Finding the pressure that gives BaSrSeO (P4/mmm) the density I want

Which pressure brings the density of BaSrSeO (P4/mmm) to 5.35 g/cm³, within 0.03 g/cm³, can be answered with PBE calculations in Quantum ESPRESSO 7.5, and that is what was done here. The calculations can only be done at 0, 2, 4 and 6 GPa, not at values in between.

Starting at 2 GPa, the calculation yields 5.01 g/cm³. The value so far is too low, and since pressure raises the density, the next setting to try is 4 GPa, which gives 5.18 g/cm³. Following a linear estimate based on the last two runs, the target lies near 6.0 GPa. The nearest available choice, 6 GPa, gives 5.34 g/cm³. That falls within the tolerance, so no further runs are needed.